# Locating the share of Hf replaced by Zr at which Hf3Ti3Al2Ni (Amm2) reached the desired lattice parameter c

For Hf3Ti3Al2Ni (Amm2), the aim was to find the share of Hf replaced by Zr at which the lattice parameter c came to 7.589 Å, to within 0.002 Å. This was done by calculations with PBEsol, using GPAW 26.7.0. Calculations could be performed at 0, 33.3, 66.7 and 100 %, and at these settings alone.

The first run, at 66.7 %, gave 7.611 Å.

As the result lay above the target and the direction was not yet known, a second run was made at 33.3 %. This gave 7.589 Å. This lay within the tolerance of the target, and the search ended there after two runs.